**Searching among crystals of space group P3m1 that contain arsenic for a chosen maximum zone-centre phonon frequency without LO shift**

The search here runs through 14 crystals of space group P3m1 that contain arsenic, looking for a maximum zone-centre phonon frequency without LO shift of 559 cm⁻¹ within 20 cm⁻¹. Each candidate is calculated in turn with PET-OMat-S, using UPET.

Known values of mean atomic mass for all candidates are collected below.

| candidate | mean atomic mass (u) |
|---|---|
| InB2As2P | 52.9 |
| Al2Ga3In3As8 | 75.4 |
| AlIn2SbAs4 | 84.8 |
| Al2InSb2As | 81.2 |
| Al3Ga3BiAs5 | 72.8 |
| In2AsP | 83.9 |
| Al3In3As5P | 69.2 |
| Al2BSbAs2 | 56.1 |
| Al3SbAsP | 51.4 |
| AlGa5As2P4 | 54.1 |
| Ga4In2As3P3 | 68.9 |
| InAu2As2P | 114.9 |
| Al2Ga6AsP7 | 47.8 |
| InB2AsP2 | 45.6 |

Guided by earlier results for crystals of space group P3m1 that contain arsenic, the search relies on the finding that those with a higher mean atomic mass mostly show a lower maximum zone-centre phonon frequency without LO shift.

Starting with Ga4In2As3P3, the calculation gives 343 cm⁻¹.

Below the target, then. Next in line is InB2AsP2, chosen for its lower mean atomic mass of 45.6 u, and it gives 709 cm⁻¹.

Too high, then. Next is Al2BSbAs2, whose mean atomic mass of 56.1 u is higher, and it yields 552 cm⁻¹.

This crystal fits, and the search ends here.